# Screening crystals that contain fluorine for a chosen volume per atom

The task: among 14 crystals that contain fluorine, find one with a volume per atom of 11.11 Å³, give or take 0.70 Å³. Each candidate is calculated separately with PBE, using the unnamed code. For every candidate the mean atomic mass is already known. Here it is:

| candidate | structure | mean atomic mass (u) |
|---|---|---|
| Ti2Pb2N3F3 | Pmmm | 60.91 |
| CsAlBrF2 | Imm2 | 55.56 |
| ScHF | half-Heusler | 21.65 |
| CsF | rock salt | 75.95 |
| Rb2ReF6 | P-3m1 | 52.35 |
| LiAgF2 | Pmn2_1 | 38.20 |
| SrPb2F6 | I4/mmm | 68.45 |
| Li2AuF5 | Cmcm | 38.23 |
| Cs2HgMoF6 | Fm-3m | 67.63 |
| SbF3 | Fm-3m | 44.69 |
| Hg2SnF6 | P-31m | 70.43 |
| Cs3YbF6 | Fm-3m | 68.58 |
| MnAlGaFeF10 | Cm | 28.39 |
| YF3 | ReO3 type | 36.48 |

This trend holds for crystals that contain fluorine in earlier results: a higher mean atomic mass mostly comes with a larger volume per atom. It helps us decide which candidate to try.

1. We start with Cs3YbF6, which gives 25.14 Å³.
2. That's above the target. Next is MnAlGaFeF10, whose mean atomic mass is lower at 28.39 u, and it gives 12.97 Å³.
3. A linear estimate from the last two results suggests a mean atomic mass of roughly 22.25 u. We take ScHF, whose mean atomic mass of 21.65 u is nearest, and get 11.02 Å³.

So this crystal is the one we were looking for.